The biaxial strain in the (001) plane at which GeSnSeS (P2_1/m) reaches a target volume per atom

We determine the biaxial strain in the (001) plane for which the volume per atom of GeSnSeS (P2_1/m) equals 24.08 Å³ within 0.03 Å³, and we do so by running rev-vdW-DF2 calculations in VASP 6.6.1. We can only run the calculations at -1.5, -1, -0.5 and 0 %.

The first run, at -1 %, gives 23.73 Å³.
So far the result is too low. We know that stretching a crystal usually gives it more volume. This points to 0 %, which yields 24.10 Å³.
This lies within the tolerance of the target, so the search ends after two runs.
If we interpolate between the runs, we find that exactly 24.08 Å³ lies at about -0.054 %.